We looked for the pressure at which the lattice parameter b of Sr2ZnPdSi6 (Cm) comes to 4.45 Å, give or take 0.01 Å. All runs were done with revPBE in SIESTA 5.4.2. The available runs cover 0, 5, 10, 15 and 20 GPa, and nothing in between or beyond.

We start at 15 GPa, which gives 4.22 Å.
The value so far is too low. Since pressure usually shortens the lattice parameters, the next setting to try is 10 GPa, which gives 4.28 Å.
A straight line through the last two runs reaches the target at about -4.2 GPa. The nearest available setting is 0 GPa, which gives 4.45 Å.
This lands within the tolerance around the target of 4.45 Å, so no further runs are needed.